The question is at which pressure the volume per atom of Na3CuI4 (R-3m) reaches 30.0 Å³, within 0.1 Å³, and PBE calculations in the unnamed plane-wave code are used to find it. Only 0, 0.5, 1, 1.5 and 2 GPa are available as settings for the runs.

The search begins at 0 GPa, which gives 31.5 Å³.

Because pressure lowers the volume per atom, a result that is too high points toward 1 GPa. Running that setting gives 30.1 Å³.

That meets the target within the tolerance, so we can stop here.